Among 13 crystals that contain lanthanum, a crystal is sought with a density of 4.7 g/cm³, within a tolerance of 0.2 g/cm³. The density of each candidate is calculated in turn with PBE, using VASP. The mean atomic mass of each candidate, already known, is listed in the following table.

```json
[
  {"candidate": "La4ZnCu (F-43m)", "mean atomic mass (u)": 114.1},
  {"candidate": "LaO2F2 (I4/mmm)", "mean atomic mass (u)": 41.8},
  {"candidate": "LaGdO2 (I4/mmm)", "mean atomic mass (u)": 82.0},
  {"candidate": "LaRhGe3 (I4mm)", "mean atomic mass (u)": 91.9},
  {"candidate": "CsLa4 (Cmmm)", "mean atomic mass (u)": 137.7},
  {"candidate": "LaRhS3 (cubic perovskite)", "mean atomic mass (u)": 67.6},
  {"candidate": "La2NbO5 (I4/m)", "mean atomic mass (u)": 56.3},
  {"candidate": "KCaLaFeO6 (F-43m)", "mean atomic mass (u)": 37.0},
  {"candidate": "LaH (P6/mmm)", "mean atomic mass (u)": 70.0},
  {"candidate": "La2Ta2O (P4/nmm)", "mean atomic mass (u)": 131.1},
  {"candidate": "La2Zn5Si (Cmcm)", "mean atomic mass (u)": 79.1},
  {"candidate": "La3Hf2O3 (R-3m)", "mean atomic mass (u)": 102.7},
  {"candidate": "LaTa2 (cubic Laves)", "mean atomic mass (u)": 166.9}
]
```

In earlier results for crystals that contain lanthanum, the mean atomic mass and the density mostly rise together, those with a higher mean atomic mass having a higher density. This serves as a guide to the choice. The search begins with CsLa4, whose density is calculated to be 5.5 g/cm³. This result is too high, so a crystal with a lower mean atomic mass is taken next: La4ZnCu, with a mean atomic mass of 114.1 u. It gives 6.1 g/cm³. The outcome for La4ZnCu runs against the guiding tendency and takes the value further from the target. The mean atomic mass is therefore an imperfect guide, and the search goes on. To lower the result, the search moves to a lower mean atomic mass, selecting LaRhGe3 (91.9 u). The value obtained is 7.5 g/cm³. The result for LaRhGe3 has moved away from the target, contrary to the rule of thumb, which indicates that the mean atomic mass is not the only factor involved. The search nonetheless continues. Since the value exceeds the target, the next candidate should have a lower mean atomic mass. The choice falls on LaO2F2 (41.8 u), which gives 5.2 g/cm³. Since the value exceeds the target, the next candidate should have a lower mean atomic mass. The choice falls on KCaLaFeO6 (37.0 u), which gives 4.6 g/cm³. This crystal is therefore the one sought, and the search ends.